Selection among crystals that contain indium by bulk modulus

The task is to find, among 13 crystals that contain indium, one with a bulk modulus of 71.8 GPa ± 6.0 GPa. The candidates are calculated one after another with MACE-MPA-0 in MACE. Values of formation energy, known from earlier calculations, are as follows for each candidate.

| candidate | structure | formation energy (eV/atom) |
|---|---|---|
| In3SbP2 | I-4m2 | −0.169 |
| Ga3In2As5 | Imm2 | −0.292 |
| Ti12AlIn3N4 | Im-3m | −0.939 |
| Al3InSb3As | R3m | −0.195 |
| GaIn4As4P | I-4m2 | −0.254 |
| Sc4GaInN6 | Pm | −1.245 |
| Al2In6Sb5As3 | C2 | −0.176 |
| GaInCu2O4 | P-3m1 | −1.330 |
| GaInSb2 | R3m | −0.127 |
| CeIn3Hg2Rh | P-4m2 | −0.328 |
| AlInSbN | P3m1 | −0.070 |
| TaInSi2O8 | I-4m2 | −2.633 |
| Al5InAs3P3 | Cm | −0.481 |

For crystals that contain indium, earlier results suggest that a higher formation energy usually comes with a lower bulk modulus, so the choice follows that trend.

First, Al3InSb3As is calculated, with a bulk modulus of 51.2 GPa. A candidate with a lower formation energy should bring the value up. The next one is CeIn3Hg2Rh, whose formation energy is −0.328 eV/atom, and it gives 58.6 GPa. The value is too low. Moving to a lower formation energy, we calculate Al5InAs3P3, whose formation energy is −0.481 eV/atom, and obtain 83.9 GPa. Taken together, the results so far and the rule that guided the search place the wanted crystal at a formation energy between −0.481 eV/atom and −0.328 eV/atom. None of the untried candidates falls in that range, so the search ends without a match. The closest result was that of Al5InAs3P3, at 83.9 GPa.